**Sn5PbO6 (P4mm): biaxial strain in the (001) plane required for a target band gap**

At which biaxial strain in the (001) plane does the band gap of Sn5PbO6 (P4mm) come to 0.159 eV, within 0.030 eV? This is determined with rev-vdW-DF2 in VASP. Calculations are available only at -1.5, 0, +1.5 and +3 %.

We start at 0 %, which gives 0.335 eV. The result is above the target. To find the direction, a second run is made at +1.5 %, which gives 0.509 eV. A straight line through the last two runs reaches the target at about -1.5 %. The nearest available setting, -1.5 %, gives 0.162 eV. The result matches the target of 0.159 eV within tolerance, and no further runs are needed.